We search among 9 crystals of space group I-43d for one with a volume per atom of 27.675 Å³. A difference of 0.900 Å³ is allowed. Each candidate is calculated in turn with PET-OMat-S in UPET.

The mean atomic mass is already known for every candidate. The table lists it.

| candidate | mean atomic mass (u) |
|---|---|
| Ge3N4 | 39 |
| La4Pb3 | 168 |
| Si3P4 | 30 |
| Ga | 70 |
| La2C3 | 63 |
| La4As3 | 111 |
| Sr4Bi3 | 140 |
| Sn3N4 | 59 |
| Si3N4 | 20 |

Earlier results hold a useful hint for crystals of space group I-43d. Those with a higher mean atomic mass tend to have a larger volume per atom. So the mean atomic mass guides the search.

First we calculate La2C3. Its volume per atom is 17.006 Å³.

This is too low. So we pick a crystal with a higher mean atomic mass: La4As3, with 111 u. It gives 27.995 Å³.

It is within the tolerance, so the search ends with this crystal.